# Which of the crystals of space group R3m has the wanted mean nearest-neighbour distance

Which of 10 crystals of space group R3m has a mean nearest-neighbour distance of 2.0088 Å, within 0.0200 Å? The mean nearest-neighbour distance is calculated for one candidate at a time. The calculations use LDA in SIESTA.

For each candidate, the mean atomic mass is known in advance. It is shown below.

```
candidate   mean atomic mass (u)
NiAgPCl                       58
Al2Cd3O6                      44
InBP2                         47
CdHgTeSe                     130
Mg5Te4S                       66
In5Sb2As2P                   100
ZrHf3CN3                      85
HfTa2WC4                      97
CdHgS2                        94
SnPbAsP                      108
```

Earlier results cover crystals of space group R3m. In them, the mean nearest-neighbour distance is mostly larger where the mean atomic mass is higher. This helps decide which candidate to try.

The search begins with In5Sb2As2P. The mean nearest-neighbour distance is 2.6473 Å. That is too high. So the next crystal should have a lower mean atomic mass. The choice is Al2Cd3O6, with a mean atomic mass of 44 u. It gives 2.0027 Å. The search ends here. This crystal is the one sought.